We sought the biaxial strain in the (010) plane at which Sr2ScNbO6 (Amm2) had a band gap of 1.72 eV, within 0.04 eV, and answered the question with PBEsol in GPAW. Calculations could be performed at -3, -1.5, 0, +1.5 and +3 %, and at these settings alone.

A first run was made at 0 %. It gave 1.57 eV. As the result lay below the target and the direction was not yet known, a second run was made at +1.5 %. This gave 1.74 eV. This result met the target of 1.72 eV within the tolerance, which ended the search after two runs.